PET-MAD-S 1.6+D3(BJ) calculations in UPET 0.3.1, one candidate at a time, are used to find which of 11 crystals of three elements has an elastic constant C11 of 90.4 GPa to within 10.0 GPa.

Earlier calculations give the mean nearest-neighbour distance of each candidate:

```
candidate,structure,mean nearest-neighbour distance (Å)
WMoO4,P-3m1,2.03
Ca2BrCl3,P3m1,2.77
Zn3Te2Se,I-4m2,2.55
RbYF4,R-3m,2.31
GaIn3Se4,P3m1,2.60
In4Se3S,P3m1,2.61
Al2InP3,I-4m2,2.40
YSc4N5,I4/m,2.21
RbLaF4,R-3m,2.44
SiSeS,P3m1,2.37
CsK2P,Heusler,3.48
```

Among crystals of three elements, a larger mean nearest-neighbour distance has mostly gone with a lower elastic constant C11 in earlier results. The search uses this to pick candidates.

SiSeS is calculated first and gives 174.3 GPa. Above target. Next is GaIn3Se4, with a larger mean nearest-neighbour distance of 2.60 Å: 73.0 GPa. A linear estimate puts the target at a mean nearest-neighbour distance of about 2.56 Å. Zn3Te2Se comes nearest with 2.55 Å and yields 93.8 GPa. This crystal matches the target within the tolerance, which ends the search after three runs.